# Screening films with (110) faces by surface energy

Using UPET with PET-OMAD-S+D3(BJ), the surface energy is calculated for one candidate at a time, to find which of 11 films with (110) faces has a value of 0.76 J/m², within 0.08 J/m². For each candidate, the mean nearest-neighbour distance has been calculated before, and the values are given in the table below.

| candidate | crystal structure | film | mean nearest-neighbour distance (Å) |
|---|---|---|---|
| NbAs2(110) | C2/m | 12.4 Å | 2.569 |
| GaN(110) | zinc blende | 4.8 Å | 1.873 |
| BaTe(110) | rock salt | 19.7 Å | 3.376 |
| GaAlSb2(110) | I-42d | 13.0 Å | 2.622 |
| NaBr(110) | rock salt | 12.6 Å | 2.866 |
| Al2Fe(110) | I4/mmm | 10.5 Å | 2.416 |
| MgCdTe2(110) | I-42d | 11.4 Å | 2.737 |
| YSc2N3(110) | I4/mmm | 9.3 Å | 2.196 |
| HfO2(110) | Pca2_1 | 10.9 Å | 2.028 |
| MgO(110) | rock salt | 22.5 Å | 2.066 |
| Cd2SeS(110) | I-42d | 8.4 Å | 2.494 |

For films with (110) faces, previous calculations suggest that a larger mean nearest-neighbour distance usually goes together with a smaller value of the surface energy. The search made use of this trend. HfO2(110) is calculated first, with a result of 2.15 J/m². Since the result is above the target, a crystal with a larger mean nearest-neighbour distance is chosen next. This is MgCdTe2(110), whose mean nearest-neighbour distance is 2.737 Å, and it gives 0.51 J/m². A linear estimate points to a mean nearest-neighbour distance of about 2.629 Å. Among the remaining crystals, GaAlSb2(110) is closest (2.622 Å). For it, 0.82 J/m² is found. This matches the target of 0.76 J/m² within the tolerance, so the search among the crystals ends here.